Search over pressure for a chosen Poisson's ratio of BP (zinc blende)

For BP (zinc blende) I look for the pressure that brings the Poisson's ratio to 0.1446, give or take 0.0030, using PBE in Quantum ESPRESSO. Runs are possible at 0, 5, 10 and 20 GPa only, so I have to work with those points.

Starting point: 0 GPa, giving 0.1243. Result of the first run too low, and that run used the extreme setting at its end of the range. So I can only move one way. 10 GPa gives 0.1594.

A straight line through the last two runs reaches the target at about 5.8 GPa. The nearest available setting is 5 GPa, which gives 0.1432. That is within the tolerance, so I stop here after three runs.